The task is to find which of 9 tungsten-doped crystals has a change in volume per atom of -1.665 %, within 0.060 %. The change in volume per atom is calculated for one candidate at a time with PBE in Quantum ESPRESSO.

We start from the distance to the site's neighbours of the candidates, taken from earlier calculations and collected in the table below.

```
candidate  crystal structure                     defect  mean distance to neighbours (Å)
TaN                 P6_3/mmc  W-doped, cell of 32 atoms                            2.191
Zr3Ti2Si3           P6_3/mcm  W-doped, cell of 32 atoms                            3.073
NbMoCN                  P3m1  W-doped, cell of 36 atoms                            2.215
ScAl2InO6                 R3  W-doped, cell of 40 atoms                            2.120
TiTa2NiO8               Imm2  W-doped, cell of 36 atoms                            1.950
ZrAl                 WC type  W-doped, cell of 36 atoms                            2.950
Nb3B2                 P4/mbm  W-doped, cell of 30 atoms                            2.446
Ti2CN                 P4/mmm  W-doped, cell of 32 atoms                            2.157
Ba2FeMoO6              Fm-3m  W-doped, cell of 40 atoms                            1.953
```

Among tungsten-doped crystals, a larger distance to the site's neighbours has mostly gone with a smaller change in volume per atom in earlier results, and the search uses this to choose the next candidate. The first candidate is W-doped Ti2CN, and its change in volume per atom comes out as 0.210 %. Since the value is too high, we pick W-doped Zr3Ti2Si3, whose distance to the site's neighbours is larger at 3.073 Å. The calculation gives -1.634 %. Since this matches -1.665 % within the tolerance, the search ends with this crystal.